### A target density among crystals of space group P3m1

We want a crystal with a density of 4.772 g/cm³, to within 0.200 g/cm³, from a list of 12 crystals of space group P3m1. The calculations, with r2SCAN in VASP, go one candidate at a time.

To guide the choice, the table below gives the mean atomic mass of each candidate, which is known in advance.

```
candidate	mean atomic mass (u)
Zn6Te2Se3S	76
MgZn4O5	37
Ge6SnPb	95
Hg3TeSe2	148
GaIn5Sb6	115
YScTi2O6	33
ScAlBiN3	54
Nb2Ge3Pb4C3	106
WMoSi2C4	48
Ta3WC2	125
TiTaNb2N4	59
NbGeSnC	74
```

The choice of candidates is guided by what earlier results show for crystals of space group P3m1: a higher mean atomic mass usually comes with a higher density.

1. The calculation for GaIn5Sb6, the first candidate, gives 5.558 g/cm³.
2. The last result lies above the target, which calls for a lower mean atomic mass. The candidate Nb2Ge3Pb4C3, at 106 u, yields 7.864 g/cm³.
3. The rule of thumb does not hold for Nb2Ge3Pb4C3, whose result moved away from the target. Other things besides the mean atomic mass matter, so the search continues. To bring the value down toward the target, we take TiTaNb2N4, with a lower mean atomic mass of 59 u. Its result is 9.408 g/cm³.
4. The result for TiTaNb2N4 moved away from the target, against the rule of thumb, so the mean atomic mass is not all that counts. The search goes on. To bring the value down toward the target, we take YScTi2O6, with a lower mean atomic mass of 33 u. Its result is 4.824 g/cm³.

That result lies within the tolerance, which makes this crystal the one being sought. The search ends after four runs.